## The biaxial strain in the (001) plane that brings KCu4S3 (P4/mmm) to the wanted strain normal to the plane

At what biaxial strain in the (001) plane does KCu4S3 (P4/mmm) reach a strain normal to the plane of -2.451 %, to within 0.200 %? I run HSE03 calculations in the unnamed code to answer that. The available runs cover -2, -1, +1 and +2 %, with nothing in between.

I start at +1 % and get -1.180 %. At this point the result is too high, and a crystal that is stretched in a plane usually gets thinner across it. That points to +2 %, and the run there gives -2.320 %. That settles it: +2 % gives -2.320 %, within range of -2.451 %.